Determination of the pressure yielding a specified lattice parameter a for Hf (hcp)

A lattice parameter a of 3.1351 Å, within 0.0020 Å, was sought for Hf (hcp) by varying the pressure. All runs were performed with PBEsol in GPAW. No settings other than 0, 1.5, 3 and 4.5 GPa can be used in the calculations.

The first run, at 0 GPa, gave 3.1644 Å. The result up to this point was too high. This, together with the fact that pressure usually shortens the lattice parameters, led to 1.5 GPa being calculated next, and 3.1501 Å was obtained. A linear estimate from the last two runs places the target near 3.1 GPa. The run was made at 3 GPa, the closest setting available, and gave 3.1364 Å. The target is thus reached at 3 GPa, with 3.1364 Å.

The runs described above are listed in the following table in the order in which they were performed.

| pressure (GPa) | a (Å) |
|---|---|
| 0 | 3.1644 |
| 1.5 | 3.1501 |
| 3 | 3.1364 |